I wanted to know at which share of Mg replaced by Zn the volume per atom of Mg2TeS (P3m1) would come to 24.31 Å³, within 0.10 Å³. This was worked out with r2SCAN calculations in the unnamed plane-wave code. We were able to run the calculations at 0, 33.3, 66.7, 83.3 and 100 % and at no other settings.

A first run was made at 100 %. It gave 23.96 Å³. The value from the first run was too low, and that run had been made at one end of the range of settings. This left only settings on one side, and of these 83.3 % was run next, giving 24.62 Å³. In the end no available setting worked. The target, 24.31 Å³, was between the values from 83.3 % and 100 %, and both missed the tolerance. The best of these was 83.3 % at 24.62 Å³. A linear fit between the two results suggested about 91 %.